Dependence of the lattice parameter a of La2ScFeO6 (P4/mmm) on the pressure

To determine the pressure at which La2ScFeO6 (P4/mmm) attains a lattice parameter a of 3.90 Å, within 0.01 Å, a series of PBEsol calculations was carried out in VASP. Calculations are available only at 0, 5, 10 and 20 GPa, so the search is confined to these settings.

A first run at 0 GPa produces 3.94 Å.

Because pressure usually shortens the lattice parameters, a result that is too high points to the side of the range where 5 GPa lies, and the run at that setting gave 3.90 Å.

This is close enough to the target of 3.90 Å, and the search ended after two runs.